Calculations with PBE in GPAW 26.7.0, one candidate at a time, look for a band gap of 1.988 eV within 0.030 eV among 8 crystals of space group I-4 that contain tellurium. The structures used had been relaxed with r2SCAN.

Already known mean atomic mass per candidate:

| candidate | mean atomic mass (u) |
|---|---|
| Sc2CdTe4 | 101.8 |
| Cd4HgTe5 | 128.8 |
| Zn4HgTe5 | 110.0 |
| ZnIn2Te4 | 115.1 |
| ZnGa2Te4 | 102.2 |
| Mg4HgTe5 | 93.6 |
| Be4HgTe5 | 87.5 |
| ZnGaInTe4 | 108.6 |

Among crystals of space group I-4 that contain tellurium, those with a higher mean atomic mass have mostly had a smaller band gap in earlier results, which guides the search. First candidate: ZnIn2Te4, 0.936 eV. Since the result falls short, the next pick has a lower mean atomic mass: Be4HgTe5 at 87.5 u, yielding 1.976 eV. Match found after two runs: this crystal meets 1.988 eV within tolerance.